We seek, among 11 crystals of space group Pmmn, one with a formation energy of -1.64 eV/atom (tolerance 0.08 eV/atom). Candidates are calculated one by one with PBE+U in VASP.

Earlier calculations give the volume per atom of each candidate, listed below.

| candidate | volume per atom (Å³) |
|---|---|
| GdFe8AsP4 | 12.55 |
| Eu3Gd2Al5 | 26.58 |
| RbKCr2F8 | 15.37 |
| BaVCr2O7 | 15.50 |
| Na4VTlO4 | 16.87 |
| Gd3Au6Si2Sn3 | 21.43 |
| Gd3Hg6Ge5 | 23.51 |
| Rb4NaFeO4 | 22.87 |
| K4NaCrO4 | 19.81 |
| K5FeO4 | 20.64 |
| V2CdO5 | 13.26 |

Earlier results suggest that, for crystals of space group Pmmn, a larger volume per atom usually comes with a higher formation energy, so we choose accordingly.

The calculation for K5FeO4, taken first, gives -1.53 eV/atom. The value is too high. Moving to a smaller volume per atom, K4NaCrO4 (19.81 Å³) gives -1.57 eV/atom. This is the crystal we were looking for, so the search ends here.